For LuNbO4 (P-4m2), the question is which pressure gives a lattice parameter a of 3.4646 Å, with a tolerance of 0.0040 Å. The runs use PET-MAD-S 1.6 in UPET. Calculations are available only at 0, 5, 10 and 20 GPa.

The search begins at 0 GPa, which gives 3.5408 Å. So far the value is too high. It is known that pressure usually shortens the lattice parameters, and this points to 5 GPa as the next setting. The calculation there gives 3.5183 Å. By a linear estimate from the last two runs, the target lies at about 16.9 GPa. The closest setting that can be used is 20 GPa, and it gives 3.4621 Å. This meets the target of 3.4646 Å within the tolerance, which ends the search.